Finding a crystal with a set minimum direct gap among crystals of two elements

Out of 12 crystals of two elements, we wanted the one whose minimum direct gap is 1.92 eV, give or take 0.20 eV. Each candidate was calculated in turn with r2SCAN, using VASP.

For each candidate, the mean atomic mass is already known, as listed below.

```
candidate     structure  mean atomic mass (u)
PtP2               C2/c                    86
PtSe           P4_2/mmc                   137
Ca2Si      antifluorite                    36
B4C                R-3m                    11
Sr2Ge              Pnma                    83
SiSn              P-6m2                    73
Cs2O             rutile                    94
CdSb               Pbca                   117
CN                 Pnnm                    13
ZnS                 R3m                    49
BaBr2          fluorite                    99
CaH2           P6_3/mmc                    14
```

The choice is guided by earlier results for crystals of two elements: in those, a higher mean atomic mass mostly came with a smaller minimum direct gap. Starting with SiSn, the calculated minimum direct gap is 0.39 eV. The result is below the target. I therefore moved to a crystal with a lower mean atomic mass, namely Ca2Si (36 u), which gives 0.78 eV. Too low, so the next choice is a crystal whose mean atomic mass is lower. That is B4C, at 11 u, and it comes out at 1.84 eV. At 1.84 eV, the result for B4C is within the tolerance, and the search stops after three runs.